# Which of the films with (100) faces meets the ionisation energy requirement

Out of 16 films with (100) faces, one with an ionisation energy of 4.5 eV is wanted, within 0.1 eV. The ionisation energy of each candidate is calculated separately, with PBEsol in the unnamed code. The following table gives the band gap of the candidates, based on earlier calculations.

```
candidate       crystal structure    film  band gap (eV)
LaTaO4(100)                 I-4m2   8.0 Å          3.462
Ga2In3As5(100)               Imm2   8.4 Å          1.000
Ga5Sb3As2(100)               Imm2   8.4 Å          0.702
ZnCd2Te3(100)                Imm2   4.5 Å          2.089
LaBiTeO2(100)                I4mm   8.1 Å          1.374
SiO2(100)                  Pna2_1   5.1 Å          5.653
Bi2SO2(100)                  Pnnm   5.7 Å          1.123
K2Na3Cl5(100)              I4/mmm   8.4 Å          4.348
TiWO4(100)                   Imm2   4.0 Å          0.410
SiC(100)                     C2/m  14.9 Å          0.302
BiVO4(100)                 P4/nbm  11.2 Å          1.707
CdHgS2(100)                Pna2_1   3.6 Å          1.404
Ga3As2P(100)                 Imm2   3.9 Å          1.600
GeSn2C(100)                Pmn2_1   3.9 Å          0.769
TeO2(100)                P4_12_12  12.1 Å          2.836
InAg2BS4(100)                 I-4  13.9 Å          1.076
```

Among films with (100) faces, a larger band gap has mostly gone together with a higher ionisation energy in earlier results, and the search uses this to choose the next candidate.

The first candidate is Bi2SO2(100), and its ionisation energy comes out at 5.3 eV. This is too high, so the next candidate has a smaller band gap: SiC(100), whose band gap is 0.302 eV. It gives 4.1 eV. From the last two results, a straight line reaches the target at a band gap of roughly 0.576 eV. The remaining candidate closest to this is Ga5Sb3As2(100), at 0.702 eV, and it gives 4.7 eV. A linear estimate puts the target at a band gap of about 0.569 eV. Of the remaining crystals, TiWO4(100) comes closest with 0.410 eV, and its calculation gives 4.5 eV. With this result, the search for a crystal near 4.5 eV is complete.